Picking one of the films with (10-10) faces by its ionisation energy

Goal: find which of 9 films with (10-10) faces has an ionisation energy of 4.43 eV, within 0.10 eV. We calculate the ionisation energy one candidate at a time with PBEsol in GPAW. For each candidate, the band gap is already known from earlier calculations. The table collects these values.

```
candidate	crystal structure	film	band gap (eV)
MgSe(10-10)	wurtzite	3.7 Å	3.129
Ba3BrCl5(10-10)	–	14 Å, Br at the surface	4.370
Ge3Sn(10-10)	P-3m1	7.2 Å, H-capped	0.598
BaP2C(10-10)	R-3m	9.0 Å	0.863
LiGaS2(10-10)	P-3m1	18.3 Å	1.320
Cd3Se2S(10-10)	P-3m1	6.8 Å	0.431
LiBr(10-10)	wurtzite	14.3 Å	4.818
MgO(10-10)	wurtzite	8.6 Å	2.884
NaLi2H3(10-10)	P-3m1	5.3 Å	2.497
```

The choice follows a trend from earlier results: in films with (10-10) faces, the band gap and ionisation energy mostly rise together, so a larger band gap points to a higher ionisation energy.

Starting candidate MgO(10-10). Result: 5.50 eV. That is too high, so we move to a crystal with a smaller band gap: LiGaS2(10-10), at 1.320 eV. It gives 6.31 eV. The value for LiGaS2(10-10) drifts away from the target. The band gap guides the search only in part, and we proceed. We need a lower value and turn to Cd3Se2S(10-10), with a smaller band gap of 0.431 eV. It returns 4.31 eV. The linear estimate from the last two results points to a band gap near 0.484 eV. The closest remaining candidate is Ge3Sn(10-10), at 0.598 eV. Result: 4.42 eV. The result meets the target of 4.43 eV, so this crystal is the answer.